# Finding the biaxial strain in the (0001) plane that gives AlGa3O6 (R3) a chosen band gap

The question here is which biaxial strain in the (0001) plane sets the band gap of AlGa3O6 (R3) to 5.53 eV, within 0.06 eV, and we answer it with GLLB-SC calculations in GPAW. A relaxation with PBE provides the crystal structures used here. The available settings are -3, -1.5, 0, +1.5 and +3 %, and no others.

The search begins at 0 %, where the result is 5.26 eV. To find the direction from a value that is too low, we add a run at +1.5 %, which yields 4.93 eV.

Drawing a straight line through the last two results, we expect the target at about −1.2 %. The nearest setting, −1.5 %, yields 5.51 eV. The value falls within the tolerance, and the search concludes here.